### Choosing the biaxial strain in the (001) plane for a set density in AuRhPb4 (I422)

The question is which biaxial strain in the (001) plane brings the density of AuRhPb4 (I422) to 12.390 g/cm³ within 0.020 g/cm³. It is answered by runs with PBE in CP2K. The available settings are limited to -1, 0, +1 and +2 %.

The search starts at 0 %. The result is 12.269 g/cm³. So far the value is too low. It is known that stretching a crystal usually lowers its density. This points to −1 % as the next setting. The result is 12.395 g/cm³. This matches the target of 12.390 g/cm³ within the tolerance. The search stops here. An exact value of 12.390 g/cm³ would lie at about −0.96 %, by interpolation between the runs.